At which share of Ga replaced by Al does the density of Ga5Sb4As (Cm) reach 4.621 g/cm³, within 0.070 g/cm³? This is answered here by calculations with PBEsol in SIESTA. For reference, the available settings are 0, 20, 60, 80 and 100 %, and no others.

The first run, at 100 %, gives 4.098 g/cm³.

Since the first run already used the outermost setting and fell short, only one side of the range is left to try. With 60 %, the value comes out at 4.623 g/cm³. The value is now close enough to 4.621 g/cm³, and the search ends after two runs.